Among 10 films with (001) faces, the aim is to find a crystal with an ionisation energy of 6.24 eV, within 0.20 eV. Each candidate is calculated in turn, using r2SCAN in VASP 6.6.1.

Each candidate's band gap has been calculated before, and the table below summarizes these results.

| candidate | crystal structure | film | band gap (eV) |
|---|---|---|---|
| NaIO4(001) | I4_1/a | 8.8 Å | 2.939 |
| PbF2(001) | Pnma | 15.3 Å | 4.881 |
| Pb2TeSe(001) | C2/m | 14.5 Å | 0.831 |
| CaI2(001) | Pnnm | 11.4 Å | 4.010 |
| Sc2AlN3(001) | I4/mmm | 6.5 Å | 1.172 |
| MgF2(001) | Pa-3 | 4.9 Å | 6.753 |
| NaReO4(001) | I4_1/a | 5.8 Å | 4.063 |
| Na3SbS4(001) | I-43m | 10.7 Å | 2.563 |
| YSc4N5(001) | I4/m | 9.1 Å | 0.549 |
| Ga2O3(001) | C2/m | 16.9 Å | 1.711 |

The choice is guided by earlier results for films with (001) faces, where the ionisation energy is mostly higher when the band gap is larger.

Starting the search, Sc2AlN3(001) is calculated first and gives 3.04 eV.

This is too low, so the next candidate should have a larger band gap. The choice is CaI2(001), whose band gap is 4.010 eV, and it gives 6.26 eV.

Since the result lies within the tolerance around the target of 6.24 eV, this crystal is the one sought, and the search is complete.